For NiSi (Pnma), the biaxial strain in the (001) plane is varied until the in-plane stress is -5.42 GPa within 0.50 GPa. All runs use PBEsol in VASP. No settings other than -1.6, -0.8, +0.8 and +1.6 % are available for runs.

The search starts at +0.8 %, with a result of 2.38 GPa. So far the result is too high, and because more stretching needs more tensile stress, the search moves to -0.8 %: -2.63 GPa. Taking the last two runs as a straight line, the target falls at about -1.69 %. The closest setting available, -1.6 %, yields -5.35 GPa. The result is within the tolerance, and the search stops.